### Which of the crystals that contain silver comes closest to the target mean nearest-neighbour distance

The question for this part of the work was which of 11 crystals that contain silver reaches a mean nearest-neighbour distance of 2.6457 Å, within 0.0300 Å. We answered it with PBE calculations in VASP, one candidate after another.

The table below gives the mean atomic mass of each candidate, which was known before the search began.

| candidate | mean atomic mass (u) |
|---|---|
| Fe2Co3Ag3 (Pmmm) | 76.5 |
| CoAgSi2 (Pmn2_1) | 55.7 |
| MgZrTlAg (F-43m) | 106.9 |
| Ta2GaAg5 (P-4m2) | 121.4 |
| AgAu2 (P6_3/mmc) | 167.3 |
| LaAg3Si2 (P6/mmm) | 86.4 |
| La3AgSnS7 (P6_3) | 72.3 |
| In3Ag (P-6m2) | 113.1 |
| KAgF3 (I4/mcm) | 40.8 |
| AlAg2Ir2As (P4mm) | 117.0 |
| In2CuAgS4 (I-4) | 66.2 |

The selection was guided by the trend seen earlier for crystals that contain silver, in which a higher mean atomic mass mostly comes with a larger mean nearest-neighbour distance.

The first candidate was KAgF3, whose mean nearest-neighbour distance came out as 2.3568 Å.

With the value below the target, we moved to LaAg3Si2, whose mean atomic mass of 86.4 u is higher, and found 2.7691 Å.

The last two results, joined by a straight line, suggest a mean atomic mass of about 72.8 u. The nearest remaining candidate is La3AgSnS7 (72.3 u), for which we found 2.5582 Å.

Following a straight line through the previous two results, we looked for a mean atomic mass near 78.1 u. The best match left was Fe2Co3Ag3, with 76.5 u, and it gave 2.6052 Å.

Taken together, the results so far and the rule that guided the search place the wanted crystal at a mean atomic mass between 76.5 u and 86.4 u, yet none of the untried candidates falls in that range, so the search ends here without a match. The closest result was that of Fe2Co3Ag3, at 2.6052 Å.